Using PBEsol in the unnamed plane-wave code, candidates among 8 crystals that contain lead are calculated one by one until one has a volume per atom within 0.40 Å³ of 20.10 Å³.

For all candidates, the mean atomic mass is given below:

<table>
<tr><th>candidate</th><th>structure</th><th>mean atomic mass (u)</th></tr>
<tr><td>IrPb</td><td>NiAs type</td><td>200</td></tr>
<tr><td>RhPb</td><td>NiAs type</td><td>155</td></tr>
<tr><td>Si4Ge3SnPb3C5</td><td>Pm</td><td>71</td></tr>
<tr><td>SnPbSeS</td><td>P2_1/m</td><td>109</td></tr>
<tr><td>Mn2GaCo4Pb</td><td>R-3m</td><td>78</td></tr>
<tr><td>Ba2ZrPbO6</td><td>Fm-3m</td><td>67</td></tr>
<tr><td>ZnCu2PbS4</td><td>I-4</td><td>66</td></tr>
<tr><td>InPb4Te5</td><td>I4/mmm</td><td>158</td></tr>
</table>

Earlier results for crystals that contain lead show that those with a higher mean atomic mass mostly have a larger volume per atom. This guides the choice of the next candidate. The search begins with Si4Ge3SnPb3C5, which gives 17.81 Å³. Since the value is too low, the search moves to a higher mean atomic mass. The choice is Mn2GaCo4Pb (78 u), which gives 12.38 Å³. The rule of thumb fails for Mn2GaCo4Pb, whose result moved away from the target. Since mean atomic mass does not settle it alone, the search goes on. To bring the value up, RhPb is taken next, since its mean atomic mass is higher (155 u). The result is 20.25 Å³. The search therefore ends here, after three runs, with the crystal that reaches 20.10 Å³.